We want to find the pressure that brings the band gap of ScTaO4 (Pc) to 3.183 eV, with a tolerance of 0.020 eV, using PBEsol calculations in VASP. In this exercise the calculations can be carried out only at the settings 0, 3, 6 and 12 GPa, so the answer must be chosen from among these values.

Starting at 3 GPa, we find 3.049 eV. We are below the target and do not yet know the direction to move in, so we calculate at 12 GPa as well and get 3.418 eV.

The straight line through the two latest runs meets the target at about 6.3 GPa. Taking the nearest available setting, 6 GPa, we find 3.181 eV. The result lies within the tolerance, and the search for 3.183 eV is complete after three runs.